The task is to find, among 13 crystals that contain aluminium, the one with a density of 5.431 g/cm³ within 0.200 g/cm³. Calculations with r2SCAN in the unnamed plane-wave code treat the candidates one by one.

The following table lists the mean atomic mass of each candidate, which is already known.

```
candidate             mean atomic mass (u)
Ti2AlC (R-3m)                        33.68
Y2Al3In3N8 (Cmm2)                    44.70
NbAlCu2 (P4/mmm)                     61.75
Al2Ga6In4Sb9As3 (Cm)                 93.84
AlCu2BS4 (I-4)                       36.64
YScAl2In4N8 (Fmm2)                   47.45
Al4SbAsP2 (I-42m)                    45.82
Al4Ga2As3P2N (Cm)                    45.67
Al5In3Sb4As4 (Cm)                    79.13
NbAl2Ru3 (P-3m1)                     75.01
Ta2AlRu3 (P4/mmm)                   115.35
GaAlN2 (P-4m2)                       31.18
Sc3AlInN5 (Cm)                       34.67
```

The search relies on a trend from earlier results for crystals that contain aluminium: where the mean atomic mass is higher, the density is mostly higher as well.

Al5In3Sb4As4 comes first and gives 4.570 g/cm³. That is too low, so the next candidate has a higher mean atomic mass: Al2Ga6In4Sb9As3, with a mean atomic mass of 93.84 u. It gives 5.319 g/cm³. The crystal therefore fits the target, which ends the search.